I looked for a crystal among 12 crystals that contain zirconium whose maximum zone-centre phonon frequency without LO shift is 257.92 cm⁻¹, allowing 20.00 cm⁻¹ either way, using PBE in VASP on one candidate at a time.

I already have the mean atomic mass for all candidates, as follows.

\begin{tabular}{lrr}
\hline
candidate & structure & mean atomic mass (u) \\
\hline
Zr5CN4 & I4/mmm & 52 \\
Zr4CuHg & P4/mmm & 105 \\
ZrCoSb & half-Heusler & 91 \\
ZrO2 & Pnma & 41 \\
Li2ZrF6 & P-31m & 24 \\
Zr2FeRuSe2 & R3m & 83 \\
ZrHf2SnO8 & Amm2 & 58 \\
ZrAs & rock salt & 83 \\
Zr3GeO8 & P2/m & 40 \\
Zr2Co2SbAs & R3m & 83 \\
Zr2NiPtSi4 & Pm & 69 \\
Zr3TiN2 & Amm2 & 58 \\
\hline
\end{tabular}

For crystals that contain zirconium, earlier results suggest that the maximum zone-centre phonon frequency without LO shift is mostly lower when the mean atomic mass is higher. I pick the next candidate with this in mind.

My first calculation is for Zr4CuHg. The result is 193.62 cm⁻¹. To bring the value up I go to a lower mean atomic mass: ZrCoSb at 91 u gives 227.11 cm⁻¹. The result is too low. Next is Zr2FeRuSe2, whose mean atomic mass is lower at 83 u, and it gives 253.79 cm⁻¹. This crystal meets the target within the tolerance, and I stopped after three runs.